The question considered is which of 11 crystals of space group Imm2 reaches a minimum direct gap of 1.16 eV, with a tolerance of 0.20 eV. The minimum direct gap is computed candidate by candidate, with TPSS in VASP. The geometries used here were obtained from an earlier relaxation with PBEsol.

Listed below is the mean atomic mass of each candidate, which is known beforehand.

```
candidate     mean atomic mass (u)
Mg2GeH2O5                     20.3
Mg2SiH2O5                     15.9
Sc2GeTe3Se                    89.2
Sr6SiGeO2                     65.8
GaIn2AsP2                     72.7
Mg2SnH2O5                     24.9
Al3SbAs2                      58.8
Al3Ga2P5                      37.5
CsRbIn2BrCl5                  70.5
GaB2Sb2As                     68.3
In2Se3                        93.3
```

The choice of candidate is guided by earlier results for crystals of space group Imm2: where the mean atomic mass is higher, the minimum direct gap is mostly smaller. Calculated first, GaIn2AsP2 has a minimum direct gap of 0.71 eV. Too low, so the search moves to a lower mean atomic mass. Sr6SiGeO2, with 65.8 u, gives 0.17 eV. Sr6SiGeO2 moved the result away from the target, showing that the mean atomic mass is not all that matters. Since the result is below target, Al3SbAs2 is chosen for its lower mean atomic mass of 58.8 u. It gives 1.12 eV. The search therefore ends with this crystal, having required three runs in total.